The question was which of 9 antimony-doped crystals that contain selenium had a substitution energy of 2.15 eV, within 0.07 eV. I calculated the substitution energy for one candidate at a time with PBE in the unnamed plane-wave code. Earlier calculations had given the distance to the site's neighbours for every candidate, listed below.

| candidate | crystal structure | defect | mean distance to neighbours (Å) |
|---|---|---|---|
| ZrSeF2 | P4/mmm | Sb-doped, cell of 32 atoms | 2.2657 |
| Si3Se2O4 | C2 | Sb-doped, cell of 27 atoms | 1.9868 |
| Cd2TeSe | R3m | Sb-doped, cell of 28 atoms | 2.9659 |
| MgZnSeS | P3m1 | Sb-doped, cell of 48 atoms | 2.6157 |
| AlAgSeS | R3m | Sb-doped, +3% biaxial strain in the (0001) plane, cell of 28 atoms | 2.7161 |
| Zn2Cd2TeSe3 | Pmm2 | Sb-doped, cell of 32 atoms | 2.6728 |
| Pt4Se7S | – | Sb-doped, sheet, cell of 24 atoms | 2.7442 |
| Cd5Hg2Te6Se | Imm2 | Sb-doped, cell of 28 atoms | 2.7890 |
| Cd2Hg2SeS3 | R3m | Sb-doped, cell of 32 atoms | 2.7185 |

Earlier results for antimony-doped crystals that contain selenium showed that those with a larger distance to the site's neighbours mostly had a lower substitution energy, so I used that to guide the choice. The first candidate was Sb-doped Pt4Se7S, and its substitution energy came out as 0.96 eV. Too low, so I moved to a smaller distance to the site's neighbours and tried Sb-doped MgZnSeS, whose distance to the site's neighbours is 2.6157 Å. The result was 2.66 eV. The last two points, on a straight line, pointed to a distance to the site's neighbours of about 2.6543 Å. Among the remaining crystals, Sb-doped Zn2Cd2TeSe3 with 2.6728 Å was closest. It gave 2.18 eV. With this crystal inside the tolerance, the search was complete after three runs.